## Searching among crystals that contain indium for a crystal with a chosen minimum direct gap

The aim is to find which of 9 crystals that contain indium has a minimum direct gap of 1.374 eV, within 0.100 eV, calculating one candidate at a time with GLLB-SC in GPAW 26.7.0. Before these calculations, all structures were relaxed with PBE. For all candidates the mean atomic mass is known in advance, as the table shows.

```
candidate           mean atomic mass (u)
InAlN2 (R3m)                        42.5
AlIn2N3 (I-4m2)                     49.8
Al3InN4 (Pm)                        31.5
GaInAsP (R3m)                       72.6
AlGaIn2As4 (Fmm2)                   78.3
AlGa6InP8 (Pm)                      50.5
LiIn2CuSe4 (I-4)                    77.0
In2Ag4BrCl5 (P3m1)                  76.5
Al2GaInN4 (Cm)                      36.8
```

For crystals that contain indium, earlier results indicate that minimum direct gap mostly falls where mean atomic mass is higher. The search uses this to pick candidates.

A first calculation on AlGa6InP8 yields 2.254 eV.

Since the result is too high, In2Ag4BrCl5 is chosen next for its higher mean atomic mass of 76.5 u, and it gives 3.411 eV.

Against the rule of thumb, In2Ag4BrCl5 lands further from the target, which shows that mean atomic mass alone does not decide. The search continues. Since the result is too high, AlGaIn2As4 is chosen next for its higher mean atomic mass of 78.3 u, and it gives 0.632 eV.

Too low. Next is LiIn2CuSe4, whose mean atomic mass of 77.0 u is lower, with a result of 1.430 eV.

That matches 1.374 eV closely enough, so the search stops after four runs.